Target: a minimum direct gap of 0.988 eV for Y2ScInN4 (R3m), within 0.020 eV, reached by adjusting the biaxial strain in the (0001) plane. Each run is a vdW-DF-C09 calculation in SIESTA. Structures were relaxed beforehand with PBEsol, not with the method used here. Calculations are possible at -4.5, -3, -1.5 and 0 % and at no other setting.

First, −3 % is tried, giving 1.153 eV.

Too high. Since one run does not show which way to go, −4.5 % is tried next and gives 0.978 eV. With this, the target of 0.988 eV is matched within the tolerance. The search ends here.